**Finding the biaxial strain in the (0001) plane that gives SiSnC2 (P3m1) the maximum zone-centre phonon frequency without LO shift we want**

Our task is to find the biaxial strain in the (0001) plane at which SiSnC2 (P3m1) has a maximum zone-centre phonon frequency without LO shift of 822.9 cm⁻¹, within 1.0 cm⁻¹. We shall do this by running PBEsol calculations in GPAW. You cannot pick any setting you like, though. A run can be carried out at -2.25, -1.5, -0.75 and 0 % only.

The first run, at 0 %, gives 799.0 cm⁻¹.
Our first run sat at one end of the range of settings, and the value it gave was too low. The only way forward is towards the other end, so we try -1.5 % next and obtain 814.6 cm⁻¹.
Using a linear estimate based on the last two runs, the target should lie at about -2.30 %. We try -2.25 %, the nearest available setting, which gives 823.2 cm⁻¹.
The result is close enough to the target value of 822.9 cm⁻¹, so no further runs are needed.